# Finding the share of Si replaced by Ge that gives VW2Si6 (C2/m) a chosen lattice parameter b

At which share of Si replaced by Ge does the lattice parameter b of VW2Si6 (C2/m) reach 4.6428 Å, within 0.0080 Å? Calculations with r2SCAN in the unnamed code answer this. For this question the available settings are 0, 33.3, 50, 83.3 and 100 %. No other values can be computed.

Starting at 100 %, the calculation gives 4.6703 Å. The first run used a setting at one end of the available range, and its result was too high. Only settings on one side of it remain, so the next run uses 50 %, which gives 4.5858 Å.

A straight line through the last two runs reaches the target at about 84 %. The nearest available setting is 83.3 %, which gives 4.6405 Å. With 4.6405 Å at 83.3 %, the target is reached. In total, three runs were made.